Goal of this workflow: a uniaxial stress of 3.33 GPa (within 0.70 GPa) for Si2N2O (Cmc2_1), reached by adjusting the strain along [100] under uniaxial stress. Each run is a PET-MAD-S 1.6+D3(BJ) calculation in UPET 0.3.1. You can choose from -2.4, -1.2, +1.2 and +2.4 %. Other settings cannot be run.

At -1.2 %, the first calculation comes out at -3.21 GPa.

So far the value is too low, and more stretching needs more tensile stress. That points to +1.2 % as the next setting, and it gives 3.36 GPa.

Since the value is within the tolerance, the workflow stops at this point.

Interpolated between runs, the setting for exactly 3.33 GPa comes to about +1.19 %.